Finding the biaxial strain in the (0001) plane at which Co2Ni2WSi7 (R3m) reaches a wanted volume per atom

We look for the biaxial strain in the (0001) plane at which Co2Ni2WSi7 (R3m) has a volume per atom of 13.44 Å³ (to within 0.01 Å³), using SevenNet-l3i5 in SevenNet 0.13.0. Runs can be performed at -1, -0.5, 0, +0.5 and +1 %, but not at any intermediate setting.

At 0 %, the first result is 13.39 Å³. So far the value is too low. We know that stretching a crystal usually gives it more volume, so the search continues with +1 % and obtains 13.51 Å³. A linear estimate from the last two results points to about +0.42 %, so we run at +0.5 % and obtain 13.45 Å³. That result meets the target of 13.44 Å³ within the tolerance, and we stop after three runs.